The question is which biaxial strain in the (001) plane brings the volume per atom of NaYAsBr (P4/mmm) to 23.74 Å³, within 0.08 Å³. Calculations with PBEsol in GPAW answer it. The available settings are -3, -2, -1 and 0 %. No others can be run.

First setting: 0 %. Result: 24.39 Å³. The value so far is too high. It is known that stretching a crystal usually gives it more volume. This points to -1 %. The run there gave 23.99 Å³. A straight line through the last two results points to roughly -1.6 %. The next run uses -2 %, the nearest setting. It yields 23.59 Å³. The results for -2 % and -1 % straddle 23.74 Å³. These settings are neighbours. Neither result is close enough. -2 % gives the nearest value, 23.59 Å³. A straight line between the two results meets the target near -1.6 %.